This search looks for the pressure that gives Li2BiSbS4 (Pmma) a mean nearest-neighbour distance of 2.673 Å, allowing 0.001 Å. All runs are done in VASP 6.6.1 with PBE. Only the settings 0, 0.5, 1 and 1.5 GPa are accessible to the calculations.

The search starts at 0 GPa, which gives 2.689 Å. So far the result is too high. It is known that pressure usually brings the atoms closer together. The next setting is therefore 1 GPa, and it yields 2.678 Å.

A straight line through the last two runs reaches the target at about 1.45 GPa. The nearest available setting is 1.5 GPa, which gives 2.673 Å. With this result inside the tolerance of the target, the search is complete.